# The volume per atom of W (bcc) as a function of biaxial strain in the (001) plane

For W (bcc), the biaxial strain in the (001) plane is sought at which the volume per atom equals 16.00 Å³ within a tolerance of 0.04 Å³. The volume per atom is calculated with PET-OMat-S using UPET 0.3.1. Calculations are available only at -2, -1, 0, +1 and +2 %.

The search begins at 0 %, where the result is 16.17 Å³. Because stretching a crystal usually gives it more volume, a value that is too high points to -2 % as the next setting. This run gives 15.79 Å³. On a linear estimate from the last two points, the target would be met at about -0.9 %. A run at -1 %, the nearest setting available, gives 15.97 Å³. With this result inside the tolerance, the search is complete after three runs.